Selection of crystals of space group P-43m that contain selenium by elastic constant C12

The target is an elastic constant C12 of 43.7 GPa, with a tolerance of 2.0 GPa. The candidates are 12 crystals of space group P-43m that contain selenium. The elastic constant C12 comes from PBEsol calculations in VASP 6.6.1, one crystal at a time. Earlier calculations give the mean nearest-neighbour distance of each candidate. They are listed below.

```
candidate,mean nearest-neighbour distance (Å)
Rb4TiSe4,2.85
Rb4HfSe4,2.93
Mg3ZnSe4,2.50
Zn4SeS3,2.34
Be4Se3O,1.93
Na3CaLaSe4,2.84
Na2Cd3Se4,2.71
Mn4Se3S,2.44
Mg3PbSe4,2.63
Na3LuCdSe4,2.72
K4TiSe4,2.78
Rb4ZrSe4,2.94
```

Within crystals of space group P-43m that contain selenium, the elastic constant C12 is mostly lower where the mean nearest-neighbour distance is larger. Earlier results show this trend. It guides which candidate comes next.

The search starts with Na3CaLaSe4. The result is 28.4 GPa.

Below the target. The search turns to Mg3PbSe4, whose mean nearest-neighbour distance is 2.63 Å, a smaller value. Its result is 39.2 GPa.

The last two points, joined by a straight line, reach the target near a mean nearest-neighbour distance of 2.54 Å. Mg3ZnSe4 is the nearest candidate left (2.50 Å). It gives 44.9 GPa.

That is close enough to 43.7 GPa. This crystal is the one looked for.